At what biaxial strain in the (010) plane does the density of Mg3Te2Se (Imm2) reach 3.632 g/cm³, to within 0.004 g/cm³? In this example we answer that question with LDA calculations in SIESTA. You cannot pick any setting you like, though. A run can be carried out at 0, +0.75, +1.5 and +2.25 % only.

We begin at 0 %, which gives 3.689 g/cm³.
At the moment the value is too high. It helps to recall that stretching a crystal usually lowers its density. Following this, we choose +0.75 %, and the result is 3.661 g/cm³.
The last two runs define a straight line, which crosses the target near +1.53 %. The closest setting on offer is +1.5 %. It gives 3.632 g/cm³.
At +1.5 % the result is 3.632 g/cm³, which meets the target of 3.632 g/cm³. It took three runs.